The target is an effective hole mass of 0.225 mₑ, with a tolerance of 0.020 mₑ, and the candidates are 14 crystals that contain tellurium. Their effective hole mass is calculated individually with PBEsol in Quantum ESPRESSO.

Earlier calculations provide the minimum direct gap for all candidates. These values are collected below.

| candidate | minimum direct gap (eV) |
|---|---|
| Ca3Te2Se (P-6m2) | 2.4 |
| KLiTe (P6_3/mmc) | 2.4 |
| MgCd2Te2Se (Cm) | 1.0 |
| Al4TeSeS2 (Pm) | 1.6 |
| Mg3CdTe4 (Cm) | 1.7 |
| Mg5TeS4 (R3m) | 1.1 |
| CdPbTe2 (P-4m2) | 1.2 |
| GaBiTeO6 (P312) | 2.2 |
| ZnCdTe2 (P3m1) | 0.7 |
| Zn6Te5Se (Cm) | 1.0 |
| Cd5TeSe2S2 (I-4m2) | 0.4 |
| K4PbTe3 (I4/mcm) | 1.0 |
| Be3CdTe4 (Cm) | 1.7 |
| Zn2Be2Te2SeS (P3m1) | 1.0 |

Among crystals that contain tellurium, a larger minimum direct gap has mostly gone with a larger effective hole mass in earlier results, and the choice is made accordingly. CdPbTe2 is calculated first and gives 0.508 mₑ. This is too high, so a crystal with a smaller minimum direct gap is taken next: Cd5TeSe2S2, with a minimum direct gap of 0.4 eV. It gives 0.157 mₑ. By a linear estimate, the target corresponds to a minimum direct gap of about 0.6 eV. The candidate nearest to this, ZnCdTe2 at 0.7 eV, yields 0.180 mₑ. The last two results, connected by a straight line, point to a minimum direct gap of about 1.3 eV. The next candidate is therefore Mg5TeS4, whose minimum direct gap of 1.1 eV is closest. Its result is 0.434 mₑ. Too high a result calls for a smaller minimum direct gap. The candidate MgCd2Te2Se, at 1.0 eV, gives 0.234 mₑ. Since this crystal matches the target of 0.225 mₑ, the search concludes with it.